Here the question is which of 10 crystals of space group P4/mmm that contain copper gives a mean nearest-neighbour distance of 2.5197 Å. A deviation of 0.0200 Å is allowed. The mean nearest-neighbour distance is calculated candidate by candidate, using SCAN in VASP. Each candidate comes with a known mean atomic mass. The values are listed here.

| candidate | mean atomic mass (u) |
|---|---|
| TaCuIr2 | 157.23 |
| TaCo2Cu | 90.59 |
| KCu4O3 | 42.66 |
| TaAl2Cu | 74.61 |
| CuAu | 130.26 |
| CaCuO2 | 33.91 |
| CuScO2 | 35.12 |
| Hf2InCuO6 | 63.13 |
| TiAl5Cu | 35.19 |
| KCu4S3 | 48.68 |

For crystals of space group P4/mmm that contain copper, earlier results link two properties. When the mean atomic mass is higher, the mean nearest-neighbour distance is mostly larger. The search follows this trend.

Start with TaCuIr2. The calculation gives 2.6640 Å. The result is above the target. A crystal with a lower mean atomic mass is needed. TaCo2Cu has a mean atomic mass of 90.59 u, and it gives 2.5167 Å. The search ends here. This crystal is the one sought.